### Finding the share of Cd replaced by Hg that gives Cd8Te6SeS (Pmm2) the wanted Poisson's ratio

We want to find the share of Cd replaced by Hg at which Cd8Te6SeS (Pmm2) has a Poisson's ratio of 0.3644, give or take 0.0001. To find it, we run MACE-MPA-0+D3(BJ) in MACE 0.3.16. We can only run the calculation at a fixed set of settings, namely 0, 37.5, 50 and 100 %.

So first we try 100 %. That gives 0.3581. So the opening run was at the edge of the range, and it gave too low a value. There is no room to go further out, which means every remaining candidate is on one side. We take 37.5 % next and get 0.3644. This is close enough to the target of 0.3644, and we can stop.